A worked search: the elastic constant C33 of crystals of three elements

Which of 11 crystals of three elements had an elastic constant C33 of 88.25 GPa, within 10.00 GPa? To find out, we calculated the elastic constant C33 of one candidate at a time, using PET-OMat-S in UPET 0.3.1.

The volume per atom of each candidate was already known from earlier calculations. We listed these values in the table below.

| candidate | structure | volume per atom (Å³) |
|---|---|---|
| TiCo8W3 | P3m1 | 12.06 |
| Ti2SiC | R-3m | 13.10 |
| MoSiC2 | P6_3mc | 11.62 |
| ZrTiAg | P4/nmm | 19.36 |
| ScVAs2 | R-3m | 18.17 |
| VCr5Co4 | P4/mmm | 11.74 |
| ZnGeSb2 | I-42d | 29.62 |
| Mg4CBr4 | I4/mmm | 20.24 |
| AlBAs2 | P3m1 | 18.71 |
| HfSi5N8 | R-3m | 9.35 |
| RbTaBr3 | P6_3/mmc | 31.60 |

We used a trend seen in earlier results for crystals of three elements: those with a larger volume per atom mostly had a lower elastic constant C33. This guided which candidate we picked.

We began with AlBAs2 and obtained an elastic constant C33 of 238.44 GPa.

The last value was too high, so we looked for a larger volume per atom. With 29.62 Å³, ZnGeSb2 fit, and it gave 63.26 GPa.

We were below the target. Following the rule of thumb, we tried Mg4CBr4, whose volume per atom of 20.24 Å³ is smaller. The result was 83.43 GPa.

The value lay within the tolerance, so this crystal was the one, and the search was complete after three runs.